Using TASK in VASP, I calculated the minimum direct gap for one candidate at a time, to find which of 10 crystals of space group Imm2 reaches 1.897 eV within 0.080 eV. The crystal structures had been relaxed beforehand with r2SCAN.

Each candidate's mean atomic mass, known in advance, is given below:

```
candidate   mean atomic mass (u)
Ga2InN3                    49.38
ZnCdHgSe3                 102.55
ZnCdHgS3                   79.09
ZnCdHgTe3                 126.86
Ga2InSb3                  103.26
Ga2Se3                     75.27
Ga2Se2S                    65.89
Al2Se2S                    48.79
In2Se2S                    83.93
GaIn4Sb2P3                 86.54
```

Among crystals of space group Imm2, a higher mean atomic mass has mostly gone together with a smaller minimum direct gap in earlier results, and this guided the search.

1. I began with Ga2Se2S, whose minimum direct gap came out as 2.718 eV.
2. To bring the value down, the next crystal needed a higher mean atomic mass. I took GaIn4Sb2P3, with 86.54 u, and the result was 0.596 eV.
3. From a linear estimate through the last two results, a mean atomic mass of about 73.88 u would be needed. The nearest candidate left was Ga2Se3, at 75.27 u, giving 1.969 eV.

This is the crystal sought. The search took three runs in total.